## Matching a required density within a set of crystals that contain nickel

This search looked for a crystal among 15 crystals that contain nickel whose density was 19.16 g/cm³ to within 0.40 g/cm³. Each candidate was calculated separately with LDA in SIESTA 5.4.2.

Each candidate is listed below with its mean atomic mass, which was known before the search.

| candidate | structure | mean atomic mass (u) |
|---|---|---|
| HfFeNiSi2 | Cccm | 69.84 |
| NiPd2IrSi4 | Pm | 72.01 |
| ZrHf2Ti3Al2Ni | Pm | 78.27 |
| Al4NiCu | P4/mmm | 38.36 |
| CoNi3Si8 | P4/mmm | 38.31 |
| Co5Ni2Si2Ge2 | P3m1 | 55.77 |
| Al4CoNiIr2 | Cmmm | 76.25 |
| Ni3S2 | R32 | 48.04 |
| NiSbS | P2_13 | 70.84 |
| CoNiW2 | Pmmm | 121.33 |
| NiIr2 | Immm | 147.71 |
| Co6NiPdSi8 | R3 | 46.46 |
| ScNiP | half-Heusler | 44.87 |
| NiCu3 | R-3m | 62.33 |
| NiPdGe | P6_3/mmc | 79.25 |

In earlier results for crystals that contain nickel, a higher density was mostly found where the mean atomic mass was higher. This trend guided the search.

The first candidate was Al4NiCu, with a density of 4.24 g/cm³. The value was too low. The search moved to a higher mean atomic mass with NiIr2 (147.71 u), which gave 19.39 g/cm³. This crystal met the tolerance, and the search ended with it. In total, two runs were made.